# Tuning the volume per atom of Zn3CdO4 (Pm) by strain along [010] under uniaxial stress

We seek the strain along [010] under uniaxial stress that brings the volume per atom of Zn3CdO4 (Pm) to 13.404 Å³. The tolerance is 0.006 Å³. Calculations use MACE-MPA-0 in MACE. Calculations are available only at -1, 0, +1 and +2 %.

The search begins at 0 %, with a result of 13.447 Å³.
The value so far is too high. Since stretching a crystal usually gives it more volume, the next run uses -1 %. It gives 13.403 Å³.
The target is reached within the tolerance. In total, two runs were made.
Interpolated, the setting for exactly 13.404 Å³ is about -0.98 %.